## Adjusting the biaxial strain in the (110) plane to set the density of Sr2TiNbO6 (P4/mmm)

We seek the biaxial strain in the (110) plane at which Sr2TiNbO6 (P4/mmm) has a density of 5.57 g/cm³, to within 0.01 g/cm³, and determine it with WC calculations in SIESTA. We are restricted to the settings -1.6, -0.8, 0, +0.8 and +1.6 %, since these are the only ones for which calculations can be run.

Starting at -1.6 %, we find 5.61 g/cm³.

The value so far is too high. Since stretching a crystal usually lowers its density, the next setting lies on the side that corrects this, and it is 0 %. It gives 5.48 g/cm³.

A linear estimate from the last two runs places the target near -1.11 %. We take the nearest available setting, -0.8 %, and obtain 5.55 g/cm³.

No available setting reaches 5.57 g/cm³ within the tolerance. The target lies between the results for the neighbouring settings -1.6 % and -0.8 %, but neither result is close enough. The closer of the two is -0.8 %, with 5.55 g/cm³. A straight line between the two results reaches the target at about -1.07 %.